# Finding the biaxial strain in the (100) plane that gives Mg2CdO3 (C2/m) the wanted volume per atom

We looked for the biaxial strain in the (100) plane at which the volume per atom of Mg2CdO3 (C2/m) comes to 10.565 Å³, give or take 0.020 Å³. All runs were done with LDA in SIESTA 5.4.2. We only have calculations at -1.5, -0.75, 0, +0.75 and +1.5 %, so those are the settings to choose from.

Starting at 0 %, we get 10.374 Å³. The value so far is too low. Since stretching a crystal usually gives it more volume, the next setting to try is +1.5 %, which gives 10.576 Å³.

This lands within the tolerance around the target of 10.565 Å³, so no further runs are needed. An interpolation between the runs puts the exact value of 10.565 Å³ at about +1.418 %.